# Selecting from crystals of space group C2/m by volume per atom

Runs with LAK in VASP are used to find a crystal with a volume per atom of 18.950 Å³, within 0.500 Å³. There are 12 crystals of space group C2/m to choose from, and they are calculated one at a time.

For every candidate, the mean atomic mass is already known. It is given in the table below.

| candidate | mean atomic mass (u) |
|---|---|
| Al3Cu | 36.12 |
| ZnSn2O3 | 58.47 |
| ZnPb2O3 | 87.96 |
| SiGe3O8 | 31.16 |
| Li5TaO5 | 26.88 |
| SiGeSn2O8 | 38.84 |
| Mg6Te5Se | 71.90 |
| W6C5 | 105.74 |
| ZnGe2O3 | 43.11 |
| TaAs2 | 110.26 |
| Pb2SO5 | 65.81 |
| HfSi3O8 | 32.56 |

For crystals of space group C2/m, earlier results link mean atomic mass and volume per atom. A higher value of one mostly comes with a higher value of the other. The choice of candidates follows this. A first calculation for W6C5 yields a volume per atom of 11.055 Å³. This is below the target. The next crystal is TaAs2, whose mean atomic mass of 110.26 u is higher. It gives 18.650 Å³. This is within the tolerance. This crystal is the one sought.